For SrCaSn2O6 (P4/mmm), the pressure is to be found at which the minimum direct gap comes to 1.931 eV ± 0.020 eV. Each setting is calculated with AM05 in SIESTA. The possible settings for a run are limited to 0, 1.5, 3 and 6 GPa, so the answer has to be found among these values.

Starting at 0 GPa, the result is 1.794 eV. At the outer end of the range, the first run fell short of the target. This leaves one direction open, and the protocol continues with 3 GPa. The value obtained there is 2.053 eV.

A linear estimate from the last two points puts the target near 1.6 GPa, so the run is made at 1.5 GPa, the closest setting available, and gives 1.925 eV. The result lies close enough to the target of 1.931 eV, and the search stops after three runs.